The question is at which biaxial strain in the (0001) plane the density of Al3In3As2N4 (P3m1) reaches 5.227 g/cm³, within 0.010 g/cm³. We answer it with PBEsol calculations in VASP. Any run has to use one of -1.5, -0.75, 0, +0.75 and +1.5 %. Settings in between are not available.

The first calculation is at -1.5 %, and it gives 5.330 g/cm³. We are too high at the moment. We know that stretching a crystal usually lowers its density. That points to 0 %, which gives 5.228 g/cm³. This is close enough to 5.227 g/cm³, within the tolerance. The search ends after two runs.